## Search over biaxial strain in the (001) plane for a target minimum direct gap in SnO2 (rutile)

This search looks for the biaxial strain in the (001) plane at which SnO2 (rutile) has a minimum direct gap of 2.073 eV, within 0.020 eV. Each run uses HSEsol in VASP. Geometries were taken from a PBE relaxation done beforehand. Runs are available only at -2, -1, 0, +1 and +2 %.

Starting at 0 %, the calculation gives 2.254 eV. The value exceeds the target. With only one run the direction is unclear. At +1 %, the second run gives 2.165 eV. The last two runs, joined by a straight line, point to about +2.0 %. The next run is at +2 %, the nearest setting. It gives 2.085 eV. The target of 2.073 eV is reached within the tolerance. The search ends here after three runs.